**Matching a required electron affinity of InTe (single layer) through the biaxial strain in its plane**

This search looked for the biaxial strain in its plane that gave InTe (single layer) an electron affinity of 3.91 eV, within 0.02 eV. The electron affinity was calculated with PBE, using Quantum ESPRESSO. For this question, the available settings were -2, -1, 0, +1 and +2 %, and each run used one of these values.

At 0 %, the first calculation gave 4.05 eV. The value was above the target. Since one run could not show the direction, a second run was made at -2 %, which gave 3.85 eV. The last two runs, joined by a straight line, pointed to about -1.4 %. Since the nearest available setting was -1 %, the run was made there. It gave 3.91 eV. This met the target of 3.91 eV within the tolerance, so the search was complete.

All the runs described above are listed in the table below, in the order in which they were carried out.

```
strain (%)  electron affinity (eV)
0                             4.05
-2                            3.85
-1                            3.91
```